Screen of crystals of space group P-3m1 by transverse speed of sound

The target is a transverse speed of sound of 2.70 km/s, with a tolerance of 0.04 km/s, among 16 crystals of space group P-3m1. Each candidate is calculated in turn with EAM in LAMMPS 22 Jul 2025.

The table below lists the mean nearest-neighbour distance of each candidate, taken from earlier calculations.

| candidate | mean nearest-neighbour distance (Å) |
|---|---|
| Fe3Co2Pd | 2.47 |
| CoNi2 | 2.49 |
| Fe5Ni | 2.54 |
| FeMo2 | 2.64 |
| Co3Ni2Ag | 2.51 |
| Fe3Co2Ni | 2.45 |
| CoCu5 | 2.54 |
| Fe8CoNi3 | 2.53 |
| Ag5Pt | 2.82 |
| Co5Pd | 2.51 |
| NiPd | 2.57 |
| Fe8Ni3Cu | 2.53 |
| FeCoNi2 | 2.50 |
| AlFe2Co3 | 2.43 |
| FeCo3 | 2.51 |
| CoCu | 2.51 |

For crystals of space group P-3m1, earlier results suggest that the transverse speed of sound is mostly lower where the mean nearest-neighbour distance is larger. Candidates are chosen with this in mind.

For Ag5Pt, the first candidate, the result is 1.72 km/s. Too low. The search turns to NiPd, whose mean nearest-neighbour distance of 2.57 Å is smaller, and finds 2.15 km/s. The result falls short of the target. Moving to a smaller mean nearest-neighbour distance, the next candidate is AlFe2Co3 (2.43 Å), which gives 2.99 km/s. A linear estimate from the last two results gives a mean nearest-neighbour distance of about 2.48 Å. With 2.47 Å, Fe3Co2Pd is the closest of the remaining crystals, and it yields 2.62 km/s. Following a straight line through the previous two results, a mean nearest-neighbour distance of about 2.46 Å should hit the target. The candidate nearest to that is Fe3Co2Ni (2.45 Å), giving 2.67 km/s. Here the search is complete. This is the crystal that matches 2.70 km/s.